Among 13 crystals of three elements, the one sought has a minimum direct gap of 3.40 eV, allowing 0.20 eV. Its minimum direct gap is obtained candidate by candidate with SCAN in VASP 6.6.1. All structures were first relaxed with r2SCAN. Known values of mean atomic mass for all candidates are listed below.

\begin{tabular}{lr}
\hline
candidate & mean atomic mass (u) \\
\hline
Ge2SiN4 (P2\_1/m) & 32.8 \\
Cd2TeSe (P3m1) & 107.8 \\
SiGeO4 (P321) & 27.5 \\
GaIn5P6 (P-4m2) & 69.1 \\
Y3GaN4 (R-3m) & 49.1 \\
AlIn7N8 (P-42m) & 58.9 \\
NaHO (P2\_1/m) & 13.3 \\
Y2Ti2O7 (Fd-3m) & 35.0 \\
Cs2SnAs2 (Ibam) & 106.9 \\
ZrSiO4 (I4\_1/amd) & 30.6 \\
In3As2P (Imm2) & 87.5 \\
Si3Ge3N8 (Pm) & 29.6 \\
WTeO6 (P2/m) & 50.9 \\
\hline
\end{tabular}

Earlier results for crystals of three elements show that those with a higher mean atomic mass mostly have a smaller minimum direct gap. This guides the choice among the candidates.

GaIn5P6 comes first. Its minimum direct gap is 1.00 eV.

The value is below the target. A candidate with a lower mean atomic mass, SiGeO4 at 27.5 u, gives 4.60 eV.

Linear estimate: a mean atomic mass near 41.4 u. The closest remaining candidate is Y2Ti2O7, at 35.0 u, with a result of 3.36 eV.

With this result, the crystal sought has been found, and the search stops after three runs.